**Which pressure gives NaCl (rock salt) the wanted minimum direct gap**

We searched for the pressure that gave NaCl (rock salt) a minimum direct gap of 6.158 eV, within 0.050 eV. The calculations used SCAN in VASP 6.6.1. The available settings were 0, 2, 4, 6 and 8 GPa. No others could be used.

The search began at 0 GPa, which gave 6.058 eV. The first run had used the setting at one end of the range. Its result was too low. Only settings on one side were left. The next was 4 GPa. It gave 6.583 eV. The target lay between the results at 0 GPa and 4 GPa. So we tried 2 GPa, between them. It gave 6.314 eV. 0 GPa and 2 GPa were neighbouring settings. The target of 6.158 eV lay between their results. Neither result was within the tolerance. The closer one was 0 GPa, at 6.058 eV. A straight line between the two results reached the target at about 0.8 GPa.